**Picking one of the crystals of four elements by its formation energy**

Take 10 crystals of four elements. We look for a formation energy of -2.493 eV/atom, with a tolerance of 0.090 eV/atom. We calculate one crystal after another with PBE in the unnamed plane-wave code.

From earlier calculations, we already know the mean nearest-neighbour distance of each candidate. Here they are.

| candidate | structure | mean nearest-neighbour distance (Å) |
|---|---|---|
| MgSi2SnO7 | C2 | 1.716 |
| KScHf2O6 | C2/m | 2.073 |
| CdSnTeSe | R3m | 2.984 |
| YSc2InN4 | R3m | 2.309 |
| TiTa2NbSi8 | C222 | 2.552 |
| Ti2Nb3MoN6 | Cm | 2.123 |
| TaV2MoO8 | Cm | 1.897 |
| Ta4InTe4Se4 | F-43m | 2.628 |
| GaB5Sb5As | Cm | 2.251 |
| Mn2Hg2SeS3 | R3m | 2.467 |

For crystals of four elements, a larger mean nearest-neighbour distance mostly goes with a higher formation energy. That is what earlier results show. So it guides which candidate we pick.

1. First up is Ti2Nb3MoN6, which gives -1.100 eV/atom.
2. The result is too high, so the next mean nearest-neighbour distance should be smaller. MgSi2SnO7 has 1.716 Å. It gives -2.451 eV/atom.

That is close enough to the target. This crystal is the one, and it took two runs to find.